Here the task was to find, among 12 films with (110) faces, a crystal with an ionisation energy of 5.27 eV (tolerance 0.10 eV). We worked through them one by one with HSE06@PBE calculations in GPAW. The geometries came from an earlier relaxation with r2SCAN.

Earlier calculations had already given us the band gap of all the candidates. They are listed here.

```
candidate,crystal structure,film,band gap (eV)
AlSb(110),zinc blende,13.2 Å,1.29
Cs2SnCl6(110),Fm-3m,3.7 Å,4.52
AlN(110),zinc blende,10.8 Å,3.88
CdSe(110),zinc blende,11.0 Å,1.96
TlI(110),CsCl type,8.9 Å,2.31
SrS(110),rock salt,8.5 Å,3.14
Cs2IBr(110),P4/mmm,15.5 Å,4.57
Ba2MgSO6(110),Fm-3m,5.5 Å,3.15
TaAlO4(110),I4_1md,4.6 Å,5.75
GaAs(110),zinc blende,10.2 Å,1.37
LiInO2(110),I4_1/amd,6.1 Å,3.12
Na2Se(110),antifluorite,19.3 Å,2.83
```

The choice was guided by earlier results for films with (110) faces, where those with a larger band gap mostly also had a higher ionisation energy.

First up was Ba2MgSO6(110). Its ionisation energy was 5.92 eV.

The value was too high. Next came TlI(110), a crystal with a smaller band gap (2.31 eV), and it gave 5.92 eV.

Since the result was above the target, we moved to a smaller band gap and took GaAs(110) (1.37 eV), which gave 5.28 eV.

This was the crystal we wanted, so we stopped there.